### Finding the biaxial strain in the (001) plane that gives TiAlPt2 (P4/mmm) a target mean nearest-neighbour distance

Which biaxial strain in the (001) plane brings the mean nearest-neighbour distance of TiAlPt2 (P4/mmm) to 2.658 Å, within 0.001 Å? The answer is sought with HSE06 in the unnamed plane-wave code. Calculations are available only at the following settings: -3, -2, -1 and 0 %.

Starting at 0 %, the run gives 2.665 Å.

So far the result is too high. It is known that stretching a crystal usually moves its atoms apart. The search therefore continues with -1 % and obtains 2.658 Å.

That falls within the tolerance, which ends the search. It took two runs in total.